The aim is to find, among 9 crystals with the zinc-blende structure, one with a Debye temperature of 553 K, within 10 K. Candidates are calculated one at a time with TPSS in VASP.

For every candidate, the mean atomic mass is known in advance:

```
candidate  mean atomic mass (u)
AlAs                       51.0
InP                        72.9
InAs                       94.9
GaAs                       72.3
AlP                        29.0
AlSb                       74.4
AlN                        20.5
GaP                        50.3
CdSe                       95.7
```

For crystals with the zinc-blende structure, earlier results indicate that the Debye temperature is mostly lower where the mean atomic mass is higher, which informs the choice of candidate.

The search begins with InP, which gives 288 K. AlAs follows, as its mean atomic mass of 51.0 u is lower and the last result was too low. The result is 388 K. Too low. Next comes AlP, whose mean atomic mass is lower at 29.0 u, and it gives 549 K. With the target of 553 K met within the tolerance, this crystal is the one that was looked for.